Density of MoSiC2 (P3m1) as a function of biaxial strain in the (0001) plane

The question is which biaxial strain in the (0001) plane brings the density of MoSiC2 (P3m1) to 5.112 g/cm³, within 0.009 g/cm³. It is answered by PBE calculations carried out with Quantum ESPRESSO 7.5. Runs are available at 0, +0.8, +1.6 and +2.4 % and at no intermediate or further settings.

The first run, at +0.8 %, gives 5.176 g/cm³. It is known that stretching a crystal usually lowers its density. With the current value too high, this points to +1.6 % as the next setting. The run gave 5.116 g/cm³. This meets the target within the tolerance. The search stops here, with two runs made in total.